Searching among crystals that contain copper for a chosen minimum direct gap

Which of 9 crystals that contain copper reaches a minimum direct gap of 1.0 eV, within 0.1 eV? We compute candidates one by one using PBE in Quantum ESPRESSO. The table lists the formation energy of every candidate, taken from earlier calculations.

```
candidate	formation energy (eV/atom)
ScInCu2O4 (P-31m)	-1.73
RbLiCu2Te2 (P-3m1)	-0.54
BaCu2PI (I4mm)	-0.68
Cu2Te (C2/c)	0.15
CuSbF4 (R-3m)	-1.66
BaCu2Se2 (I4/mmm)	-0.85
LiTa2CuO6 (R3)	-2.35
BaGaCuF6 (P312)	-2.65
CuAuHgI4 (P222)	-0.27
```

For crystals that contain copper, earlier results link a higher formation energy to a smaller minimum direct gap in most cases. That guides which candidate comes next. Starting candidate RbLiCu2Te2. Result: 0.7 eV. Below target, so a lower formation energy is next: CuSbF4 (-1.66 eV/atom) gives 1.0 eV. This is the crystal we want, and the search ends.